# Which of the crystals of three elements has the desired mean nearest-neighbour distance?

Which of 11 crystals of three elements has a mean nearest-neighbour distance of 2.287 Å, within 0.040 Å? To find out, the mean nearest-neighbour distance is calculated for one candidate at a time with PET-OMat-S+D3(BJ) in UPET 0.3.1.

We already have the mean atomic mass for all candidates, and it is listed below.

| candidate | mean atomic mass (u) |
|---|---|
| Zn4Te3S (Cm) | 85 |
| Li4BrCl3 (Pm-3m) | 27 |
| ScAl3N4 (P3m1) | 23 |
| Rb2HgO2 (I4/mmm) | 81 |
| Cs5Sr2Sb3 (I4/mmm) | 121 |
| Ba4As2O (I4/mmm) | 102 |
| Sb4Te5Se (P2/m) | 120 |
| LiInC (half-Heusler) | 45 |
| AlBN2 (P-4m2) | 16 |
| Hg4TeSe3 (P-43m) | 146 |
| Ge3SnO8 (C2/m) | 39 |

For crystals of three elements, earlier results suggest that the mean atomic mass and the mean nearest-neighbour distance tend to rise together: a higher mean atomic mass mostly comes with a larger mean nearest-neighbour distance. This guides the choice of candidates.

1. The first candidate is Ge3SnO8, and its mean nearest-neighbour distance comes out as 1.916 Å.
2. Being below the target, the result points toward a higher mean atomic mass, so we calculate Rb2HgO2 (81 u) and find 2.304 Å.

Because this result meets the target of 2.287 Å within the tolerance, this crystal is the one the search was after.